Target: an elastic constant C11 of 296 GPa, within 9 GPa. Candidates: 11 crystals of space group P-3m1 that contain platinum. Method: EAM in LAMMPS 22 Jul 2025, one candidate per run.

Values of mean nearest-neighbour distance for each candidate, from earlier calculations, are listed below.

| candidate | mean nearest-neighbour distance (Å) |
|---|---|
| Ag5Pt | 2.820 |
| Fe8Ni3Pt | 2.525 |
| Fe2Co3Pt | 2.423 |
| Cu9Au2Pt | 2.600 |
| FePt5 | 2.666 |
| AlCu2Pt | 2.619 |
| Fe2Ni9Pt | 2.474 |
| Al2CuPt | 2.550 |
| Co2Ni9Pt | 2.481 |
| Fe3Co2Pt | 2.440 |
| Co3Pt2 | 2.533 |

The selection uses a trend from earlier results for crystals of space group P-3m1 that contain platinum: where the mean nearest-neighbour distance is larger, the elastic constant C11 is mostly lower. First run: Fe2Ni9Pt, with an elastic constant C11 of 313 GPa. Since the value is above the target, Co2Ni9Pt is chosen next for its larger mean nearest-neighbour distance of 2.481 Å. It yields 322 GPa. The result for Co2Ni9Pt does not follow the trend in mean nearest-neighbour distance. The search is continued with this in mind. Since the value is above the target, Co3Pt2 is chosen next for its larger mean nearest-neighbour distance of 2.533 Å. It yields 299 GPa. With this result the target of 296 GPa is met. This is the crystal sought.